Among 10 crystals of space group P3m1 that contain nitrogen, we seek one whose density is 7.0 g/cm³, within 0.1 g/cm³. Calculations with r2SCAN+rVV10 in VASP 6.6.1 check the candidates one at a time.

Here are the candidates with their mean atomic mass, which is already known.

| candidate | mean atomic mass (u) |
|---|---|
| Ga4SbN3 | 55.33 |
| Al3In3PN5 | 43.87 |
| GaBPN | 31.38 |
| AlB3Sb2N2 | 41.37 |
| In3B3P2N4 | 41.24 |
| InB2SbN2 | 47.70 |
| InH2N | 32.71 |
| Ga2InBN4 | 40.14 |
| Al3GaSbN3 | 39.31 |
| HgSiSbN | 91.11 |

Among crystals of space group P3m1 that contain nitrogen, a higher mean atomic mass mostly goes with a higher density, according to earlier results. The search uses this to pick the next candidate.

The first candidate is In3B3P2N4. Its density comes out at 5.3 g/cm³. That is too low. So the next crystal should have a higher mean atomic mass. We pick Ga4SbN3, with 55.33 u. It gives 6.0 g/cm³. To bring the value up, we need a higher mean atomic mass. HgSiSbN has 91.11 u and gives 7.1 g/cm³. This is the crystal the search was looking for.